Finding the biaxial strain in the (001) plane that gives Ga3AlN4 (Cm) a target minimum direct gap

At what biaxial strain in the (001) plane does the minimum direct gap of Ga3AlN4 (Cm) reach 2.11 eV, to within 0.02 eV? This is answered with a series of PBE calculations in ABINIT 10.8.3. Only the settings -1, 0, +1 and +2 % are available for runs in this workflow.

We start at 0 %, which gives 2.26 eV. The value is above the target. With only one point, the direction is not yet known, so the next run is at +1 %, giving 2.12 eV. This lies within the tolerance, so the search ends.